The question is this. At which pressure does the band gap of Ta3VSe10 (Amm2) reach 0.259 eV, within 0.004 eV? We answer it with calculations using revPBE in GPAW 26.7.0. A different method, r2SCAN, was used to relax the structures first. The choice is restricted. Runs are possible at 0, 0.5, 1 and 1.5 GPa, and not at values in between.

We start at 0 GPa. The result is 0.282 eV. The first setting tried was the outermost one available. The value it produced was too high. Only one direction is left open. The next run uses 0.5 GPa and returns 0.258 eV. That is close enough to 0.259 eV, and we can stop here. Between the runs, an interpolation places exactly 0.259 eV at about 0.479 GPa.